### The biaxial strain in its plane at which Sb2Te2Se (single layer) reaches a chosen band gap

The question is which biaxial strain in its plane gives Sb2Te2Se (single layer) a band gap of 0.682 eV, to within 0.010 eV, and it is answered by LDA calculations in CP2K 2026.2. Calculations are available only at 0, +0.75, +1.5 and +2.25 %, so the answer has to be chosen from among these settings.

The search opens with a run at 0 %, which gives 0.823 eV. We started at one end of the available settings, and the value there is too high. Only the settings on the opposite side can help, so the next run uses +1.5 % and yields 0.677 eV. With this result inside the tolerance, the search is finished.